For NiF2 (rutile), the strain along [110] under uniaxial stress is sought at which the volume per atom equals 11.443 Å³ within a tolerance of 0.009 Å³. The volume per atom is calculated with PET-OMat-S using UPET 0.3.1. Calculations are available only at -0.8, 0, +0.8 and +1.6 %.

The search begins at 0 %, where the result is 11.505 Å³. So far the result is too high. It is known that stretching a crystal usually gives it more volume. The search therefore moves to -0.8 %, and the result there is 11.447 Å³. The result meets the target of 11.443 Å³ within the tolerance, so the search stops after two runs.